## AlN (zinc blende): birefringence against biaxial strain in the (111) plane

Question: at which biaxial strain in the (111) plane does the birefringence of AlN (zinc blende) reach -0.0221, within 0.0020? Calculations with PBE in Quantum ESPRESSO answer it. Settings are limited to -2, -1, 0, +1 and +2 %.

The search starts at +1 %, which gives -0.0109. That is too high, and one run does not show which way to go, so a second run follows at 0 %: 0.0000. From the last two runs, a straight line points to about +2.0 %. Running at the nearest setting, +2 %, gives -0.0221. This meets the target of -0.0221 within tolerance, and no further runs are needed.

In order of execution, the runs described above were:

```
strain (%)  birefringence, extraordinary less ordinary index
1                                                    -0.0109
0                                                     0.0000
2                                                    -0.0221
```